Which biaxial strain in the (0001) plane brings the density of Ru (hcp) to 12.322 g/cm³, within 0.030 g/cm³? Calculations with GFN1-xTB in tblite can answer this. No settings other than -3, -2, -1 and 0 % can be used for the runs.

At 0 %, the calculation gives 11.931 g/cm³.

At this point the result is too low. It is known that stretching a crystal usually lowers its density, so the search moves to -1 %. This gives 12.117 g/cm³.

A straight line through the last two runs reaches the target at about -2.1 %. The nearest available setting is -2 %, which gave 12.309 g/cm³.

This agrees with 12.322 g/cm³ within the tolerance, so no further runs are needed.